For HfTiNbN3 (P3m1), the work function is to be brought to 3.02 eV within 0.01 eV by choosing the thickness of a film with (11-20) faces. Runs use PBEsol in SIESTA 5.4.2. Relaxation of the structures was done first, with r2SCAN. The choice is restricted to 4.6, 6.2, 7.7 and 9.3 Å.

A first run is made at 9.3 Å. It gives 2.87 eV. 6.2 Å comes next and gives 3.02 eV. The opening run, made at the end of the range, came out too low, which left only one direction to search. This lies close enough to the target of 3.02 eV, and the search stops after two runs.